At which biaxial strain in the (0001) plane does the band gap of HfS2 (CdI2 type) reach 0.923 eV, within 0.010 eV? Calculations with r2SCAN in Quantum ESPRESSO answer this. Geometries were taken from a prior relaxation with PBE+D3(BJ). Runs are available only at -3.6, -2.4, -1.2 and 0 %.

A first calculation at 0 % yields 0.950 eV. The starting setting lay at the limit of the range, and its value exceeded the target. All remaining candidates lay on one side of it. -2.4 % was tried next and gave 0.764 eV. The target lies between the results at -2.4 % and 0 %, so the next run is at -1.2 %. It gives 0.880 eV. Settings -1.2 % and 0 % are neighbours, and the target of 0.923 eV lies between their results. Neither result falls within the tolerance. The closest is 0 %, with 0.950 eV. A linear interpolation between the two reaches the target at about -0.5 %.